For AlB2PN2 (I-4m2), the strain along [100] under uniaxial stress is sought that brings the mean nearest-neighbour distance to 1.7578 Å, within 0.0010 Å, using PBEsol calculations in Quantum ESPRESSO. Calculations are available only at -3.6, -2.4, -1.2 and 0 %.

The first run, at 0 %, gives 1.7659 Å.

So far the result is too high. Because stretching a crystal usually moves its atoms apart, the search moves to -1.2 %. The result there is 1.7582 Å. That result meets the target of 1.7578 Å within the tolerance. The search stops after two runs.